Finding the right pressure for a target minimum direct gap in AlB3N4 (Imm2)

At which pressure does the minimum direct gap of AlB3N4 (Imm2) come to 2.80 eV, within 0.02 eV? I tried to answer this with LDA calculations in SIESTA. The structures themselves come from an earlier relaxation with r2SCAN+D3(BJ). I could only run the calculations at 0, 1.5, 3 and 4.5 GPa, so the answer has to come from those settings.

I started at 1.5 GPa and got 2.67 eV. Since the value is too low and one run cannot show the direction, I added a run at 3 GPa. It gives 2.55 eV. A straight line through the last two runs reaches the target at about -0.1 GPa. The nearest setting available is 0 GPa, and it gives 2.81 eV. This is within the tolerance, so the search is over.

The table below lists every run I have just described, in the order in which I carried them out.

```
pressure (GPa),minimum direct gap (eV)
1.5,2.67
3,2.55
0,2.81
```